## Selection of a crystal by density from crystals that contain carbon

The aim was to find which of 17 crystals that contain carbon had a density of 9.368 g/cm³, within 0.400 g/cm³. The density was calculated with PBEsol in VASP, one candidate at a time.

Each candidate was listed with its mean atomic mass, which was known beforehand.

\begin{tabular}{lrr}
\hline
candidate & structure & mean atomic mass (u) \\
\hline
ZrTi2C3 & Immm & 37 \\
Cr2Mo2CN3 & P3m1 & 44 \\
MgNbC2 & P4/mmm & 35 \\
TiTaC & R3m & 80 \\
Ta3VC2N2 & P3m1 & 81 \\
Sc3IrC4 & Immm & 47 \\
RbCaCO3F & P-6m2 & 29 \\
Al2CO & P-4m2 & 20 \\
ErScC4 & Pmmm & 43 \\
Zr6B5C & C2/m & 51 \\
ZrHf2SiC2 & P3m1 & 83 \\
HfTiV2C2N2 & P4/mmm & 48 \\
HfTa2CN2 & P3m1 & 97 \\
Ti2TaSiC2 & P3m1 & 55 \\
SiPb2C2 & R3m & 93 \\
SiSn2C & P2\_1/m & 69 \\
Zr2TaNbC2N2 & Pc & 64 \\
\hline
\end{tabular}

The choice of candidates followed earlier results for crystals that contain carbon, in which a higher mean atomic mass mostly came with a higher density.

1. MgNbC2 was calculated first and gave 5.276 g/cm³.
2. The result fell short of the target, and Zr2TaNbC2N2, whose mean atomic mass was 64 u, was chosen for its higher mean atomic mass. It gave 9.202 g/cm³.

With this result, the crystal that had been sought was found after two runs.